A crystal with a given ionisation energy among films that contain sulfur

Goal: an ionisation energy of 4.234 eV, within 0.060 eV, among 9 films that contain sulfur. Candidates are calculated singly with PBE in VASP.

Previous calculations supply the mean nearest-neighbour distance for all candidates. They are collected in the following table.

| candidate | crystal structure | film | mean nearest-neighbour distance (Å) |
|---|---|---|---|
| ZnCdHg2S4(010) | Cm | 10.3 Å | 2.4344 |
| PbS(001) | rock salt | 18.0 Å | 2.7879 |
| Ag2SO4(001) | Fddd | 12.3 Å | 1.7213 |
| ZnCd2SeS2(11-20) | P3m1 | 8.3 Å | 2.4425 |
| BaS(001) | rock salt | 19.3 Å | 3.1633 |
| Sb2Te2S(010) | C2/m | 6.2 Å | 2.6606 |
| La2SO6(001) | C2/c | 4.0 Å | 1.8140 |
| SnPb2SeS2(11-20) | P3m1 | 4.3 Å | 2.7132 |
| MgMnS2(010) | Cm | 7.3 Å | 2.4019 |

Guide for the search: in earlier results for films that contain sulfur, a larger mean nearest-neighbour distance mostly came with a lower ionisation energy. We start with Ag2SO4(001) and obtain 6.252 eV. The value exceeds the target. A crystal with a larger mean nearest-neighbour distance is next, BaS(001) with 3.1633 Å, and it gives 4.239 eV. This crystal is the one sought, and the search ends.